I want the pressure that brings the density of Al3B5N8 (Pmm2) to 2.66 g/cm³, within 0.01 g/cm³, and I find it through vdW-DF-cx calculations in SIESTA. In this workflow I am limited to the settings 0, 1, 2 and 3 GPa.

Starting at 0 GPa, I get 2.61 g/cm³. So far the result has been too low. Pressure raises the density, which is why I chose 2 GPa for the next run. The result was 2.71 g/cm³. Drawing a straight line through the last two points, I expect the target at about 1.0 GPa. The run at 1 GPa, the nearest setting, gives 2.66 g/cm³. That is within the tolerance, so the search stops here.